Which of 11 crystals that contain oxygen has a band gap of 0.85 eV, within 0.10 eV? We calculate the band gap one candidate at a time with EV93 in VASP. We take the crystal structures from an earlier relaxation with HSE06. The table below lists the known mean atomic mass of each candidate.

```
candidate,structure,mean atomic mass (u)
SnSiO4,P6_3mc,35.1
Ca2SiGeO6,Fm-3m,27.7
MgO,wurtzite,20.2
SiO2,P6_3/mmc,20.0
La2CdSiO6,R-3,51.4
SiO2,P3_221,20.0
CaSiO3,cubic perovskite,23.2
Ba3Lu2O6,I4/mmm,78.0
GaBiO3,Pcca,65.3
Y2CdSiO6,R-3,41.4
Ca4Bi2O,I4/mmm,84.9
```

Earlier results for crystals that contain oxygen show that those with a higher mean atomic mass mostly have a smaller band gap. We use this to guide the choice. We start with GaBiO3, which gives 2.42 eV. That is too high, so we take a crystal with a higher mean atomic mass: Ca4Bi2O, with 84.9 u. It gives 0.89 eV. With 0.89 eV, Ca4Bi2O answers the question after two runs.